## Crystals of space group R3m that contain sulfur screened for a wanted mean nearest-neighbour distance

This section identifies which of 12 crystals of space group R3m that contain sulfur has a mean nearest-neighbour distance of 2.475 Å, within 0.010 Å. We calculated candidates one by one with SevenNet-l3i5 in SevenNet. For each candidate, the table gives the known mean atomic mass.

```json
[
  {"candidate": "Mg2SeSO2", "mean atomic mass (u)": 31.9},
  {"candidate": "Zn5Cd2SeS6", "mean atomic mass (u)": 58.8},
  {"candidate": "MgCd3Se2S2", "mean atomic mass (u)": 72.9},
  {"candidate": "CdHgS2", "mean atomic mass (u)": 94.3},
  {"candidate": "ZrSnS3", "mean atomic mass (u)": 61.2},
  {"candidate": "Cd5Se4S", "mean atomic mass (u)": 91.0},
  {"candidate": "CdZnS2", "mean atomic mass (u)": 60.5},
  {"candidate": "Zn8Se5S3", "mean atomic mass (u)": 63.4},
  {"candidate": "ZnS", "mean atomic mass (u)": 48.7},
  {"candidate": "Hg7SeS6", "mean atomic mass (u)": 119.7},
  {"candidate": "Zr4SeS7", "mean atomic mass (u)": 55.7},
  {"candidate": "Zn2Cd3Se2S3", "mean atomic mass (u)": 72.2}
]
```

Among crystals of space group R3m that contain sulfur, a higher mean atomic mass mostly goes with a larger mean nearest-neighbour distance, according to earlier results. This trend guided the search. The first candidate is Hg7SeS6. Its mean nearest-neighbour distance is 2.608 Å. The value is too high. The next candidate, CdHgS2, has a lower mean atomic mass of 94.3 u and gives 2.582 Å. To lower the result, we chose MgCd3Se2S2, whose mean atomic mass is lower (72.9 u). This gives 2.591 Å. MgCd3Se2S2 does not follow the rule of thumb, since its result lies further from the target. The mean atomic mass is not the only factor. To lower the result, we chose Zn5Cd2SeS6, whose mean atomic mass is lower (58.8 u). This gives 2.398 Å. A linear estimate places the target near a mean atomic mass of 64.4 u. The closest remaining candidate is Zn8Se5S3, with 63.4 u, which gives 2.416 Å. The result falls short of the target. Zn2Cd3Se2S3, with its higher mean atomic mass of 72.2 u, gives 2.470 Å. The result lies within the tolerance. This crystal is the one sought for a target of 2.475 Å, found after six runs.